The aim was to find, among 8 crystals of space group I-42m, a crystal whose effective electron mass is 0.369 mₑ to within 0.040 mₑ. Each candidate was calculated separately using LAK in VASP 6.6.1. The geometries used here come from an earlier relaxation with r2SCAN. For each candidate, the minimum direct gap from earlier calculations is as follows.

| candidate | minimum direct gap (eV) |
|---|---|
| SrZrAl2O6 | 3.317 |
| LaAl2BiO6 | 3.335 |
| In4GeP2Te | 0.669 |
| SrAl2SnO6 | 1.728 |
| ZrAl2PbO6 | 3.190 |
| SrTiAl2O6 | 2.042 |
| KLaZr2O6 | 4.355 |
| Al2SnPbO6 | 1.900 |

As a guide, earlier results for crystals of space group I-42m suggest that a larger minimum direct gap usually goes with a larger effective electron mass, and candidates are chosen on that basis.

1. Starting with ZrAl2PbO6, the result is 0.992 mₑ.
2. The value is too high. Moving to a smaller minimum direct gap, the next candidate was SrTiAl2O6, with 2.042 eV, and it gave 1.442 mₑ.
3. The result for SrTiAl2O6 moved away from the target, against the rule of thumb, so the minimum direct gap is evidently not all that counts. Since the result is above the target, I chose a crystal with a smaller minimum direct gap, namely In4GeP2Te (0.669 eV), which gave 0.064 mₑ.
4. The value is too low. Moving to a larger minimum direct gap, the next candidate was SrAl2SnO6, with 1.728 eV, and it gave 0.394 mₑ.

The result agrees with 0.369 mₑ, which identifies this crystal as the one sought.